# Adjusting the shear strain between [110] and [001] to set the mean nearest-neighbour distance of BaSrTi2O6 (P4/mmm)

The aim was to find the shear strain between [110] and [001] that brings the mean nearest-neighbour distance of BaSrTi2O6 (P4/mmm) to 2.1006 Å, within a tolerance of 0.0010 Å, on the basis of SevenNet-0 calculations carried out in SevenNet. Runs can be carried out only at 0, +1.5, +3 and +4.5 %, with no intermediate settings.

We began at 0 %, which yields 2.1468 Å.

With the first run placed at one end of the range of settings and its result too high, all remaining candidates lie on a single side. Among them, +3 % comes next, and it gives 2.1013 Å.

With this result inside the tolerance, the search stops, having taken two runs in total.